Calculations with MACE-MPA-0 in MACE 0.3.16 were used to determine the biaxial strain in the (0001) plane for which SiSn3O8 (R-3) reaches a mean nearest-neighbour distance of 1.924 Å, within 0.001 Å. The available runs are restricted to -1, -0.5, 0, +0.5 and +1 %, and intermediate settings were not computed.

Starting at 0 %, we obtain 1.917 Å. It is known that stretching a crystal usually moves its atoms apart. As the value so far is too low, the search turned to +0.5 %, where the result was 1.924 Å. This lies within the tolerance around the target of 1.924 Å, so the search ends after two runs.